## Choice of the thickness of a film with (10-10) faces for a given surface energy of NbSiC2 (P6_3mc)

We search for the thickness of a film with (10-10) faces that brings the surface energy of NbSiC2 (P6_3mc) to 1.58 J/m² ± 0.01 J/m². All runs use PBEsol in Quantum ESPRESSO 7.5. Calculations can be done at 5.5, 8.3, 11.1 and 13.9 Å only.

We start at 5.5 Å. The result is 1.78 J/m². The first run was at an end of the available range, and the result came out too high. This leaves settings on one side only. The next choice is 11.1 Å, which gives 1.65 J/m². The step helped but was not enough. A run further on, at 13.9 Å, gives 1.58 J/m². That is close enough to 1.58 J/m². No further runs are needed.